To establish the number of layers that gives GeS (Pnma) a mean nearest-neighbour distance of 2.4391 Å (tolerance 0.0010 Å), a series of rev-vdW-DF2 calculations was performed with Quantum ESPRESSO. Runs are available at 1, 2, 3 and 4 layers and at no other settings.

The first calculation, at 2 layers, gave 2.4329 Å.

The value is too low, and one point alone does not indicate the direction of the trend. A second run at 4 layers gave 2.4429 Å.

As the target lies between the values at 2 layers and 4 layers, a calculation at 3 layers followed. This gave 2.4396 Å.

With 2.4396 Å at 3 layers, the target was met. In total, three runs were required.

The table below lists all runs described above in the order in which they were carried out.

```
layers,mean nearest-neighbour distance (Å)
2,2.4329
4,2.4429
3,2.4396
```